**Matching a wanted minimum optical phonon frequency within a set of crystals of space group I-42d**

The target is a minimum optical phonon frequency of 60.4 cm⁻¹, within 3.0 cm⁻¹, and the candidates are 12 crystals of space group I-42d. Calculations with r2SCAN+D3(BJ) in the unnamed code are run for one of them at a time.

The following table shows the mean atomic mass, which is known for every candidate.

\begin{tabular}{lr}
\hline
candidate & mean atomic mass (u) \\
\hline
CuBSe2 & 58.1 \\
CuBS2 & 34.6 \\
AlCuS2 & 38.7 \\
MgGeP2 & 39.7 \\
ZnGeP2 & 50.0 \\
AgGaS2 & 60.4 \\
GeSe2 & 76.9 \\
SiS2 & 30.7 \\
CuPN2 & 30.6 \\
SiO2 & 20.0 \\
GaCuSe2 & 72.8 \\
SiSe2 & 62.0 \\
\hline
\end{tabular}

For crystals of space group I-42d, earlier results suggest that where the mean atomic mass is higher, the minimum optical phonon frequency is mostly lower. That points us toward the next candidate. We start with CuBSe2, which gives 77.8 cm⁻¹. Too high. The next candidate, SiSe2, has a higher mean atomic mass of 62.0 u and gives 75.3 cm⁻¹. The result exceeds the target. Next comes GaCuSe2, with a higher mean atomic mass of 72.8 u, and it gives 64.4 cm⁻¹. A straight line through the last two results puts the target at a mean atomic mass of about 76.8 u. Of the remaining candidates, GeSe2 comes nearest (76.9 u), and it gives 60.5 cm⁻¹. That matches the target of 60.4 cm⁻¹, so this crystal is the one sought.